Screening crystals that contain tin for a target volume per atom

Using PBEsol in VASP, we calculate the volume per atom of 14 crystals that contain tin one by one until one reaches 24.58 Å³ within 1.00 Å³. For every candidate, we know the mean atomic mass in advance, as the table shows.

| candidate | structure | mean atomic mass (u) |
|---|---|---|
| SnSe | zinc blende | 98.84 |
| Cd7Sn | P4/mmm | 113.20 |
| SiGeSn2Se8 | Pmmm | 80.83 |
| Zr5Sn3Se | P6_3/mcm | 99.02 |
| CuAgSn2 | Pnnm | 102.21 |
| In6Au2Sn | P-3m1 | 133.51 |
| Si5Ge5SnC | Pm | 52.86 |
| Hf3SnO8 | Pmm2 | 65.18 |
| SnPbBi2O6 | R32 | 83.99 |
| CsSnI2Cl | Pmmm | 108.17 |
| HfGeSn2O8 | I-4m2 | 51.38 |
| Sc2Ni2SnS | R3m | 59.68 |
| GeSnCS | R3m | 58.85 |
| GeSn | R3m | 95.67 |

The choice follows a trend in earlier results for crystals that contain tin: a higher mean atomic mass usually comes with a larger volume per atom. Our first calculation, on GeSnCS, returns 19.07 Å³. The result falls short of the target. We therefore pick SiGeSn2Se8, whose mean atomic mass is higher at 80.83 u, and obtain 24.93 Å³. It is the crystal the search is after, so no further candidate is checked.